This search looks for the biaxial strain in the (001) plane that gives MgNb2O6 (P4_2/mnm) a mean nearest-neighbour distance of 1.9778 Å. The tolerance is 0.0004 Å. Each run uses PBEsol in VASP. Settings are fixed in advance. They are -1.5, -1, -0.5 and 0 %, and runs are possible at these only.

A first calculation at 0 % gives 1.9858 Å. So far the result is too high. Since stretching a crystal usually moves its atoms apart, the search moves to -0.5 %. That run gives 1.9853 Å. The last step went the right way. It did not go far enough. The next run is at -1.5 %. It gives 1.9776 Å. This is within the tolerance. The search ends. Exactly 1.9778 Å would lie at about -1.474 %. This follows from interpolation between the runs.